Which of 11 crystals that contain zinc has a Young's modulus of 97.72 GPa, within a tolerance of 8.00 GPa? To answer this, the Young's modulus is computed for each candidate in turn with PET-OMat-S in UPET.

The table below lists the mean nearest-neighbour distance of every candidate, taken from earlier calculations.

| candidate | mean nearest-neighbour distance (Å) |
|---|---|
| Zr4ZnPt (C2/m) | 2.9088 |
| YZnFeO4 (R3m) | 2.0257 |
| Mg3ZnSi2Ge2N8 (P1) | 1.8629 |
| Zn2CuAuGe2 (R3m) | 2.5180 |
| Zn7Te5Se2 (R3m) | 2.5926 |
| Ac2ZnGe (Heusler) | 3.3731 |
| ScZn2 (I4_1/amd) | 2.7542 |
| ZnTl2Br4 (P2_1) | 2.6975 |
| Zn4SiGe2SnN8 (P1) | 1.8958 |
| MgZnSn (half-Heusler) | 2.7980 |
| MgZn4Se5 (R3m) | 2.4911 |

The choice of candidates rests on earlier findings for crystals that contain zinc, according to which their mean nearest-neighbour distances and Young's moduli mostly vary in opposite directions. Starting with Zn2CuAuGe2, the calculated Young's modulus amounts to 45.24 GPa. Because this value is below the target, the next calculation concerns YZnFeO4, whose mean nearest-neighbour distance is smaller, at 2.0257 Å. It returns 150.34 GPa. This result is too high, so a crystal with a larger mean nearest-neighbour distance is taken next: MgZn4Se5, whose mean nearest-neighbour distance is 2.4911 Å. It gives 63.19 GPa. The search ended without a match. The results obtained and the rule that guided the search indicate that the sought crystal would have a mean nearest-neighbour distance between 2.0257 Å and 2.4911 Å, yet none of the remaining candidates falls within that range. The closest result was that of MgZn4Se5, at 63.19 GPa.